The goal is a product of resistivity and mean free path of 11.670 ×10⁻¹⁶ Ω m² for In2Au (antifluorite), within 0.030 ×10⁻¹⁶ Ω m². We look for the biaxial strain in the (111) plane that gives it. The runs use PBEsol in the unnamed code. Nothing between the listed points is computed. The available settings are 0, +1, +2 and +3 %.

At 0 %, the first run gives 11.299 ×10⁻¹⁶ Ω m². At the extreme setting used first, the computed value is too low. The remaining settings lie on a single side, and +2 % is taken next. It gives 11.684 ×10⁻¹⁶ Ω m². That result falls inside the tolerance. The search ends here, with two runs in total. Exactly 11.670 ×10⁻¹⁶ Ω m² would lie near +1.93 %. That follows from interpolating between the runs.